For MnSb2S4 (C2/m), the question is which biaxial strain in the (001) plane gives a strain normal to the plane of 1.874 %, with a tolerance of 0.200 %. The runs use rev-vdW-DF2 in VASP 6.6.1. Calculations are available only at -1.5, -0.75, +0.75 and +1.5 %.

Starting at +1.5 %, the result is -1.550 %. So far the value is too low. It is known that a crystal that is stretched in a plane usually gets thinner across it, and this points to -0.75 % as the next setting. The calculation there gives 0.871 %. By a linear estimate from the last two runs, the target lies at about -1.68 %. The closest setting that can be used is -1.5 %, and it gives 1.869 %. The target is reached within the tolerance, and the search finishes here.

All the runs described above are collected in the following table, in the order they were carried out.

<table>
<tr><th>strain (%)</th><th>normal strain (%)</th></tr>
<tr><td>1.5</td><td>-1.550</td></tr>
<tr><td>-0.75</td><td>0.871</td></tr>
<tr><td>-1.5</td><td>1.869</td></tr>
</table>